The question addressed here is at which pressure the maximum zone-centre phonon frequency without LO shift of AlInP2 (R3m) reaches 431 cm⁻¹, within 1 cm⁻¹, and calculations with VASP at the PBEsol level are used to answer it. In practice this question can only be addressed at 0, 0.5, 1 and 2 GPa, since these are the only settings at which runs are possible.

The opening run is made at 1 GPa and returns 424 cm⁻¹. Being too low, the value calls for a second run to find the direction, and at 0.5 GPa this yields 421 cm⁻¹. A linear estimate based on the two latest runs gives roughly 2.17 GPa, and the calculation at the closest available setting, 2 GPa, returns 431 cm⁻¹. The result is therefore close enough to the target, and the search concluded after three runs.